## Finding the strain along [001] under uniaxial stress that gives CoCu2Ag (Pmm2) a chosen transverse strain

We want to find the strain along [001] under uniaxial stress at which CoCu2Ag (Pmm2) has a transverse strain of 0.26 %, give or take 0.05 %. To get there we run PET-OMat-S calculations in UPET 0.3.1. The list of possible settings is short: -1.6, -0.8, +0.8 and +1.6 %. Nothing outside that list can be run.

At -1.6 %, our first calculation comes out at 0.56 %. The result is too high. It helps to recall that a crystal that is stretched in one direction usually shrinks across it. Following that, we try +0.8 %, which gives -0.25 %.

From the last two runs, a linear estimate says about -0.71 %. We go to -0.8 %, as close as we can get, and the result is 0.28 %. This result is close enough to the target of 0.26 %, which ends the search.